Tuning the net spin moment per atom of Cr2WMoN4 (Pmm2) through the biaxial strain in the (001) plane

Using PBE in SIESTA, we look for the biaxial strain in the (001) plane that brings the net spin moment per atom of Cr2WMoN4 (Pmm2) to 0.333 μB, within 0.005 μB. The starting point is a set of structures relaxed with PBEsol, a different method from the one behind these results. What we have to work with is a fixed set of settings, namely -1.5, -0.75, 0, +0.75 and +1.5 %.

We start at 0 %, which gives 0.305 μB. That is too low, and from a single run we can't tell which way to move, so the second run goes at +1.5 %. It gives 0.349 μB.

Following a straight line through the last two results lands us near +0.95 %. Running at the closest setting, +0.75 %, we get 0.330 μB. That result is within the tolerance, and the search ends.